For Zr2N (rutile), the surface energy is to be brought to 2.62 J/m², within 0.01 J/m², by choice of thickness of a film with (100) faces. Each run is a calculation with PBEsol in VASP 6.6.1. Admissible settings: 5.4, 8.1, 10.7 and 13.4 Å. No intermediate values can be computed.

Starting at 10.7 Å gives 2.60 J/m². Too low, direction unknown. Second run at 8.1 Å: 2.56 J/m². Moving away from the target. Reversing to 13.4 Å yields 2.62 J/m². The result lies within the tolerance, and the search stops here, after three runs.